At which thickness of a film with (110) faces does the minimum direct gap of MgSiAs2 (I-42d) come to 0.947 eV, within 0.040 eV? Calculations with HSE06@PBE in GPAW answer this. The crystal structures were relaxed beforehand with PBEsol, a different method from the one used for these values. Runs can only be set up at the following settings: 6.3, 8.4, 10.5 and 12.6 Å.

The search begins at 12.6 Å, which gives 1.643 eV. Since the starting setting was an extreme one and its result came out too high, the search can only move in one direction. Trying 8.4 Å gives 1.552 eV. The last step went the right way but not far enough, so the next run is at 6.3 Å. It gives 0.941 eV. This result lies within the tolerance, and the search ends here.